The aim is to locate the pressure for which the mean nearest-neighbour distance of HfV4Se5S5 (P3m1) comes to 2.431 Å within 0.001 Å, using PBE+D3(BJ) in GPAW. Keep in mind that the available settings are limited to 0, 1, 2 and 4 GPa.

At 0 GPa, the first result is 2.443 Å.

Because pressure usually brings the atoms closer together, a result that is too high points toward 1 GPa. Running that setting gives 2.436 Å.

From a straight line through the last two runs, the target should be met at around 1.7 GPa. The closest setting is 2 GPa, and it gives 2.431 Å.

That falls within the tolerance, so no further runs are needed.